GaBP2 (R3m): setting the in-plane stress by biaxial strain in the (0001) plane

Goal: find the biaxial strain in the (0001) plane at which GaBP2 (R3m) has an in-plane stress of 4.5 GPa within 0.5 GPa, using PBE calculations in VASP 6.6.1. Sampling is restricted to -2, -1, +1 and +2 %, with nothing in between.

At +1 %, the first run gives 2.2 GPa.

Next is +2 %, chosen because more stretching needs more tensile stress and the value so far is too low. It gives 4.3 GPa. This falls within the tolerance, so the search for 4.5 GPa ends with two runs.